Target: a mean nearest-neighbour distance of 2.2196 Å within 0.0200 Å. Candidates: 14 crystals of four elements. Calculations: r2SCAN, GPAW, one at a time. Each candidate, with its mean atomic mass, which is already known:

```
candidate           mean atomic mass (u)
In2Ni6BiSb (Pmm2)                     91
Hf2Al3C2N3 (Imm2)                     50
Cs2LiLaCl6 (Fm-3m)                    62
TaWMo2Si8 (Pmmm)                      65
Cu6BiPS8 (F-43m)                      55
GaTlAsP (Pmm2)                        95
Mg2TiSiO6 (Cm)                        22
Ge4TeSe2S (P4/mmm)                    76
Ti2NbWSi4 (Pmm2)                      61
TiTa7Al2C6 (P3m1)                     90
Si4GeSn2C (Cm)                        54
ZnCd3Se3S (Amm2)                      84
AlIn3Sb2As2 (C2)                      96
SrTi2PbO6 (P4/mmm)                    49
```

In earlier results for crystals of four elements, the mean nearest-neighbour distance is mostly larger where the mean atomic mass is higher. This is used to select among the candidates.

Run 1, ZnCd3Se3S: 2.5256 Å. Too high, so a crystal with a lower mean atomic mass is next: Ti2NbWSi4, with mean atomic mass 61 u. It gives 2.5987 Å. Result for Ti2NbWSi4: further from the target, against expectation from mean atomic mass. The search continues nonetheless. Since the last result is too high, the next candidate has a lower mean atomic mass: Mg2TiSiO6, at 22 u, giving 1.7779 Å. The last two results, joined by a straight line, place the target near a mean atomic mass of 43 u. SrTi2PbO6, with 49 u, comes nearest and gives 2.1213 Å. Linear estimate from the last two results: mean atomic mass about 57 u. Closest remaining candidate: Cu6BiPS8, at 55 u. Result: 2.2414 Å. The linear estimate for the mean atomic mass is about 54 u, and of the remaining candidates Si4GeSn2C comes nearest, with 54 u. It gives 2.2095 Å. The result matches the target 2.2196 Å, so this is the crystal looked for. The search stops after six runs.